### Search over the pressure for a target band gap in AlBN2 (P-6m2)

The target is a band gap of 2.45 eV ± 0.02 eV for AlBN2 (P-6m2). The pressure is varied and each setting is evaluated with r2SCAN in GPAW. The calculations used structures relaxed at the rVV10 level. Calculations are available only at the following settings: 0, 2, 4 and 6 GPa.

The first setting, 0 GPa, yields 2.90 eV.

An extreme setting was tried first. Its result was too high, which leaves only the settings on one side of it. Of these, 4 GPa is run next and gives 2.58 eV.

Taking the last two results as linear gives about 5.6 GPa for the target. The nearest available setting is 6 GPa, with 2.46 eV.

This agrees with the target within the tolerance. The search ends after three runs.